Search among crystals of two elements for a crystal with a specified maximum zone-centre phonon frequency without LO shift

We searched 14 crystals of two elements for a crystal whose maximum zone-centre phonon frequency without LO shift equals 357 cm⁻¹ to within 20 cm⁻¹, calculating one candidate at a time with r2SCAN in the unnamed code. Known values of the mean atomic mass for all candidates were as follows.

| candidate | structure | mean atomic mass (u) |
|---|---|---|
| GeSn3 | P-4m2 | 107 |
| BP | zinc blende | 21 |
| Al3Rh2 | P-3m1 | 57 |
| AuPd3 | Cu3Au type | 129 |
| SeO2 | P2_12_12_1 | 37 |
| AlW2 | Fmmm | 132 |
| Si7Ge | P-43m | 34 |
| In2O3 | Pbcn | 56 |
| Ta2Re3 | R-3m | 184 |
| CdPd | WC type | 109 |
| YP | rock salt | 60 |
| LuB2 | P6/mmm | 66 |
| CoAs2 | P2_1/c | 70 |
| MgTe | NiAs type | 76 |

Earlier results for crystals of two elements had shown a tendency for those with a higher mean atomic mass to have a lower maximum zone-centre phonon frequency without LO shift, and the search made use of this.

A first calculation for Si7Ge yielded a maximum zone-centre phonon frequency without LO shift of 507 cm⁻¹.

Since the value exceeded the target, the next candidate had a higher mean atomic mass. This was YP (60 u), which gave 237 cm⁻¹.

A linear estimate from the two most recent results put the target near a mean atomic mass of 48 u. The closest remaining candidate was In2O3, with 56 u, which yielded 619 cm⁻¹.

The result was too high, so a crystal with a higher mean atomic mass was chosen next: Al3Rh2, with a mean atomic mass of 57 u. It gave 347 cm⁻¹.

This value agreed with the target of 357 cm⁻¹ within the tolerance, and the crystal was taken as the one sought.